The pressure at which ZnSe (zinc blende) reaches a target width of the top valence band

We search for the pressure that sets the width of the top valence band of ZnSe (zinc blende) to 3.42 eV within 0.30 eV. Each run uses PBE in the unnamed code. Calculations are available only at -1, 0, 0.9 and 30 GPa.

We start at 0 GPa. This gives 2.50 eV. This is below the target. We probe a second setting, 0.9 GPa, to find the trend. The result is 2.57 eV.

We are moving in the right direction. The step was too small, so we try 30 GPa. The result is 3.91 eV. Between 0.9 GPa and 30 GPa, two neighbouring settings, the result passes the target of 3.42 eV. Both results lie outside the tolerance. With 3.91 eV, 30 GPa is the closer of the two. The target would be reached at roughly 19.36 GPa on a straight line.